Question: at which biaxial strain in the (001) plane does the density of BaAsF (Cmcm) reach 5.545 g/cm³, within 0.020 g/cm³? Answered by calculations with SG4 in VASP 6.6.1. Available settings for the runs: -2, -1, 0, +1 and +2 %. No other values can be run.

At -1 % the first run gives 5.625 g/cm³. The value is too high. Stretching a crystal usually lowers its density, so the search moves to 0 %, which gives 5.536 g/cm³. That meets the target 5.545 g/cm³ within tolerance. Search stopped after two runs.